The runs below search for the biaxial strain in the (0001) plane that gives GaInO3 (R-3) a volume per atom of 11.32 Å³, allowing 0.02 Å³ either way. They were done with MACE-MPA-0 in MACE 0.3.16. The settings covered by the runs are -1.6, -0.8, 0, +0.8 and +1.6 %. No other settings can be checked with this data.

The first setting tried is 0 %, and the result is 11.54 Å³. The current value is too high, and stretching a crystal usually gives it more volume. The search therefore moves to −1.6 %, which gives 11.32 Å³. The target is met at −1.6 %, with a result of 11.32 Å³. This took two runs.